### Determination of the strain along [001] under uniaxial stress at which AlAs (zinc blende) attains a target volume per atom

Target: a volume per atom of 23.09 Å³ (tolerance 0.02 Å³) for AlAs (zinc blende), adjusted through the strain along [001] under uniaxial stress. Method: PBEsol, Quantum ESPRESSO. Calculations are available only at 0, +1.5, +3 and +4.5 %.

Starting at 0 %, the calculation gives 22.90 Å³. The result is too low. The side of the next step is fixed by the fact that stretching a crystal usually gives it more volume, and the run at +1.5 % gave 23.02 Å³. From a straight line through the previous two runs, the target is expected at about +2.4 %. The next run was therefore made at +3 % and gives 23.14 Å³. The results at the neighbouring settings +1.5 % and +3 % enclose the target of 23.09 Å³, and both miss it by more than the tolerance. The closest value, 23.14 Å³, belongs to +3 %. Linear interpolation places the target near +2.4 %.

All runs are summarized in the table below, in the sequence in which they were carried out.

```
strain (%)	volume per atom (Å³)
0	22.90
1.5	23.02
3	23.14
```